A formation energy to order: picking from crystals that contain indium

To find which of 12 crystals that contain indium reaches a formation energy of -1.13 eV/atom, to within 0.04 eV/atom, the candidates go through LDA calculations in CP2K one at a time. The following table lists the mean nearest-neighbour distance of the candidates, known from earlier calculations.

| candidate | mean nearest-neighbour distance (Å) |
|---|---|
| AlIn2PN2 (Cm) | 2.0641 |
| YIn4N5 (I4/m) | 2.2699 |
| AlGaInP3 (Cm) | 2.3705 |
| In3SbAsP (Imm2) | 2.6208 |
| YAl2Ga2InN6 (C2) | 1.9627 |
| AlIn7Te2Se3S3 (P3m1) | 2.6035 |
| In6AsP5 (P-4m2) | 2.5387 |
| ScInN2 (P3m1) | 2.0951 |
| In2PBr (Pmn2_1) | 2.6337 |
| Ga2In3Sb5 (R3m) | 2.6948 |
| Zn2GaIn3O8 (Cm) | 1.9896 |
| Al3InSb2As2 (Pm) | 2.5123 |

Earlier results for crystals that contain indium show that those with a larger mean nearest-neighbour distance mostly have a higher formation energy. This guides the choice of the next candidate.

First up is In6AsP5, which gives -0.21 eV/atom. That is too high, so the next candidate should have a smaller mean nearest-neighbour distance: AlIn2PN2, at 2.0641 Å. It gives -0.41 eV/atom. The result lies above the target. We move to a crystal with a smaller mean nearest-neighbour distance, YAl2Ga2InN6 (1.9627 Å), and get -1.10 eV/atom. The value lies within the tolerance, which makes this crystal the answer to the search.